# Identification among crystals that contain lead of a crystal with a given band gap

This entry records the search for a crystal, among 11 crystals that contain lead, with a band gap of 0.575 eV, within 0.100 eV. The band gap is calculated with PW91 in VASP 6.6.1, one candidate at a time. The table below shows the mean nearest-neighbour distance of each candidate, as obtained in earlier calculations.

| candidate | mean nearest-neighbour distance (Å) |
|---|---|
| Li3GaPbTe4 (P-43m) | 2.808 |
| PbSnS2 (P4/mmm) | 2.960 |
| PbSe (rock salt) | 3.103 |
| Y2TiPbO6 (R32) | 2.048 |
| Cd2SnPb2Se5 (R3m) | 2.958 |
| CdPb5Te6 (C2/m) | 3.199 |
| SnPbB2O6 (R-3) | 1.576 |
| VSnPbC (P3m1) | 2.236 |
| SnPbO3 (Amm2) | 2.127 |
| PbO2 (rutile) | 1.810 |
| BaHf2PbO6 (P4/mmm) | 2.252 |

The search is guided by earlier results for crystals that contain lead: in these, a larger mean nearest-neighbour distance is mostly accompanied by a smaller band gap.

For the first candidate, Y2TiPbO6, the calculation yields 1.434 eV. With the value too high, BaHf2PbO6 is chosen next for its larger mean nearest-neighbour distance of 2.252 Å. The calculation returns 3.385 eV. The calculation for BaHf2PbO6 does not follow the rule of thumb, as the result moves away from the target. Other factors besides the mean nearest-neighbour distance therefore play a part, and further candidates are examined. With the value too high, CdPb5Te6 is chosen next for its larger mean nearest-neighbour distance of 3.199 Å. The calculation returns 0.634 eV. The deviation from the target is within the tolerance, which identifies this crystal as the one sought.